## ZnGeO3 (R-3): finding the biaxial strain in the (11-20) plane that gives a target mean nearest-neighbour distance

At which biaxial strain in the (11-20) plane does the mean nearest-neighbour distance of ZnGeO3 (R-3) come to 1.8602 Å, within 0.0009 Å? We answered this with rigid-ion Morse calculations in LAMMPS. Only -2.25, -1.5, -0.75 and 0 % are available as settings for the runs.

A first calculation at 0 % yields 1.8732 Å. The current result is too high. Because stretching a crystal usually moves its atoms apart, the search moved to −0.75 %, which gave 1.8667 Å. From a straight line through the last two results, the target lies at about −1.50 %. At −1.5 %, the closest setting, the value is 1.8604 Å. This meets the target within the tolerance. The search required three runs.

The table summarizes the runs described above in chronological order.

```
strain (%)  mean nearest-neighbour distance (Å)
0                                        1.8732
−0.75                                    1.8667
−1.5                                     1.8604
```